Goal for Hf2Ag (I4/mmm): find the pressure at which its Fermi velocity reaches 5.073 ×10⁵ m/s, within 0.009 ×10⁵ m/s. We calculate this with SCAN in GPAW 26.7.0. Before these calculations, all structures had been relaxed with PBEsol. The available settings are limited to 0, 1.5, 3 and 6 GPa, and the answer must be sought among these.

First run at 6 GPa: 5.220 ×10⁵ m/s.

Since the first run already used an extreme setting and its value was too high, the search can only move one way. 1.5 GPa is next and gives 5.077 ×10⁵ m/s. Close enough to 5.073 ×10⁵ m/s, so we're done.